**Finding the biaxial strain in the (001) plane that gives GaIn2As2P (Cm) its wanted minimum direct gap**

At which biaxial strain in the (001) plane does the minimum direct gap of GaIn2As2P (Cm) reach 0.695 eV, within 0.010 eV? Calculations with r2SCAN+D4 in the unnamed code answer this. The available runs use -2, -1, 0, +1 and +2 %, and nothing lies in between.

The first run, at -1 %, gives 0.677 eV. Too low, and with only one run we cannot yet choose a direction. At 0 %, the second run yields 0.643 eV. The last step goes the wrong way, so the next run lies on the other side, at -2 %. It gives 0.701 eV. This meets the target of 0.695 eV within the tolerance, after three runs in total. Exactly 0.695 eV would correspond to about -1.75 %, interpolating between the runs.

The next table sums up the runs in the order in which the text describes them.

```
strain (%)  minimum direct gap (eV)
-1                            0.677
0                             0.643
-2                            0.701
```